The uniaxial stress of Ba2Bi2Se3O2 (C2/m) is to be brought to -0.48 GPa, within 0.10 GPa, by a suitable choice of strain along [010] under uniaxial stress. The calculations use PBEsol in VASP 6.6.1. Calculations can be run only at the settings -1.5, -0.75, +0.75 and +1.5 %, so the answer has to be taken from among these values.

The result of the first run, at -1.5 %, is -1.06 GPa. Here the value is too low, and more stretching needs more tensile stress. This points to -0.75 % as the next setting, which yields -0.53 GPa. Since this falls within the tolerance, the search is complete after two runs.